Reaching a target uniaxial stress in ScAl3C3 (P6_3/mmc) by varying the strain along [0001] under uniaxial stress

The question addressed by these PBEsol calculations in VASP is at which strain along [0001] under uniaxial stress the uniaxial stress of ScAl3C3 (P6_3/mmc) equals -2.893 GPa, within a tolerance of 0.300 GPa. Runs can be performed at -1, -0.5, +0.5 and +1 %, and at no settings in between.

The first run, at +1 %, gives 2.813 GPa. At this point the result is too high. It is known that more stretching needs more tensile stress. This points the search toward -0.5 %, where the value is -1.504 GPa. From the last two runs, a linear estimate puts the target at about -0.98 %. The closest setting available is -1 %, and there the result is -3.033 GPa. That value is close enough to the target of -2.893 GPa, and no further runs are needed.